**Finding the share of Ge replaced by Si that gives Ge3Sn3N8 (Imm2) a chosen Debye temperature**

At what share of Ge replaced by Si does the Debye temperature of Ge3Sn3N8 (Imm2) reach 626.4 K, to within 4.0 K? We answer this with PBEsol calculations in the unnamed code. Since calculations could be done at 0, 33.3, 66.7 and 100 % only, the question must be answered among these values.

We begin at 0 % and obtain 594.2 K. 66.7 % comes next, because the first run sat at an extreme of the range and fell short. It gives 644.5 K. From a straight line through the two latest points, the target should lie at roughly 43 %. A run at 33.3 %, the nearest setting to this, yields 628.1 K. The result is therefore acceptable and no further runs are needed.